The target is a longitudinal speed of sound of 9.990 km/s, within 0.200 km/s, among 11 crystals that contain carbon. Calculations with PBEsol in VASP were done for one candidate at a time. The volume per atom of each candidate is already known from earlier calculations and is listed in the table below.

```
candidate  structure  volume per atom (Å³)
Sc3C2Cl        P-3m1                  14.6
BiCN2F          Cmcm                  12.6
Zr2HfCN2       P-3m1                  12.0
Ta2WMoC4        Pmm2                  10.8
HfSiC2         P-4m2                  12.9
Hf2GaC          R-3m                  15.8
HfNbCN        P4/mmm                  11.2
TiVCN         P4/mmm                   9.1
HfTiC2        P4/nmm                  11.2
Zr3VC4         Pm-3m                  11.8
Si5SnC6         P31m                  11.1
```

In earlier results for crystals that contain carbon, the volume per atom and the longitudinal speed of sound mostly move in opposite directions, with a larger volume per atom going with a lower longitudinal speed of sound, and this guided the choice. For the first candidate, Hf2GaC, the longitudinal speed of sound is 4.928 km/s. The value is below the target, so the next candidate has a smaller volume per atom. This is Si5SnC6 (11.1 Å³), which gives 10.118 km/s. Since this is within the tolerance, the search ended here with the crystal that was being looked for, having needed two runs.